## On locating a prescribed shear modulus among crystals that contain lead

Among 13 crystals that contain lead, a crystal is sought whose shear modulus is 24.44 GPa, to within 3.00 GPa. For this purpose the shear modulus is calculated candidate by candidate with SevenNet-l3i5 using SevenNet 0.13.0.

Earlier calculations provide the mean nearest-neighbour distance for every candidate. These values are collected in the following table.

| candidate | mean nearest-neighbour distance (Å) |
|---|---|
| SiPbC2 (R3m) | 1.9958 |
| SiGePbC (R3m) | 2.2699 |
| Mg3PbTe2Se2 (Pm) | 2.7205 |
| Cd4PbS5 (C2/m) | 2.7429 |
| Ba2TiPbO6 (P4/mmm) | 2.2118 |
| GePb (wurtzite) | 2.7865 |
| PbTiO3 (cubic perovskite) | 2.1500 |
| Mg2PbO4 (spinel) | 2.1067 |
| KPbCl3 (cubic perovskite) | 3.0842 |
| BaZr2PbO6 (Amm2) | 2.1910 |
| SiGe2Pb (P-4m2) | 2.5271 |
| CaMg4PbS6O24 (P-3) | 1.6002 |
| TiPbTeO2 (P4mm) | 2.2374 |

The choice is guided by a trend seen in earlier results for crystals that contain lead: among them, a larger mean nearest-neighbour distance mostly goes with a lower shear modulus.

As the first candidate, SiGe2Pb is taken. Its shear modulus comes out as 19.77 GPa.

To raise the result, a crystal with a smaller mean nearest-neighbour distance is required, and SiGePbC, with 2.2699 Å, is selected. It gives 18.49 GPa.

Against the expectation from the rule of thumb, the value for SiGePbC lies further from the target. It follows that the mean nearest-neighbour distance is not all that matters, and further candidates are examined. Since the value falls short of the target, a candidate with a smaller mean nearest-neighbour distance is chosen, namely BaZr2PbO6 (2.1910 Å). The calculation yields 62.63 GPa.

The value is too high. The next candidate is therefore TiPbTeO2, whose mean nearest-neighbour distance is larger, at 2.2374 Å, and for which 21.54 GPa is obtained.

This crystal meets the target of 24.44 GPa within the tolerance and is thus the one that was sought. The search required four runs.